The aim is to find the pressure at which the mean nearest-neighbour distance of AlGaSbAs (R3m) reaches 2.5110 Å, within 0.0020 Å. This is determined by calculations with PBE in CP2K 2026.2. Calculations are available only at the following settings: 0, 1, 2 and 3 GPa.

At 2 GPa, the first run yields 2.5243 Å.
It is known that pressure usually brings the atoms closer together. As the value was too high, the search moved to 3 GPa, and the result was 2.5118 Å.
This meets the target within the tolerance. In total, two runs were needed.